At which biaxial strain in its plane does the film height of Pt3SeS5 (single layer) reach 2.576 Å, within 0.006 Å? PET-OMat-S+D3(BJ) calculations in UPET answer this. No setting other than 0, +0.75, +1.5 and +2.25 % can be run.

Run one, at 0 %: 2.618 Å. Starting from an end of the range gave a value that was too high. All remaining settings lie on one side, and +0.75 % is next. The result is 2.587 Å. The step helped but did not reach the target. A run further on, at +1.5 %, yields 2.555 Å. The search ends without a match. The neighbouring settings +0.75 % and +1.5 % give results on either side of 2.576 Å, both outside the tolerance. +0.75 % comes closest, with 2.587 Å. Linear interpolation puts the target at about +1.01 %.